Finding a wanted transverse speed of sound among crystals of two elements

The task is to find which of 12 crystals of two elements has a transverse speed of sound of 2.88 km/s, within 0.10 km/s. The transverse speed of sound is calculated for one candidate at a time, with r2SCAN in VASP 6.6.1.

For all candidates, the mean atomic mass is known in advance. The values follow.

| candidate | structure | mean atomic mass (u) |
|---|---|---|
| LaAu3 | P4/mmm | 182.5 |
| YHg | CsCl type | 144.7 |
| Si5Ge | P3m1 | 35.5 |
| AlF3 | R-3c | 21.0 |
| GaP | zinc blende | 50.3 |
| MnPt | R-3m | 125.0 |
| FeNi3 | Cu3Au type | 58.0 |
| TaC | zinc blende | 96.5 |
| HgPt | P4/mmm | 197.8 |
| BaTe | rock salt | 132.5 |
| HfPt | CsCl type | 186.8 |
| VIr | P4/mmm | 121.6 |

The candidates are crystals of two elements. For such crystals of two elements, earlier results link a higher mean atomic mass with a lower transverse speed of sound in most cases. The choice relies on this link.

Si5Ge is calculated first. Its transverse speed of sound is 4.85 km/s.

The result is above the target. So a crystal with a higher mean atomic mass comes next: BaTe, at 132.5 u. It yields 1.91 km/s.

The last two results define a straight line. It reaches the target at a mean atomic mass of roughly 100.5 u. TaC, at 96.5 u, is the nearest remaining crystal. It yields 2.83 km/s.

That is the crystal looked for. No further candidates are needed.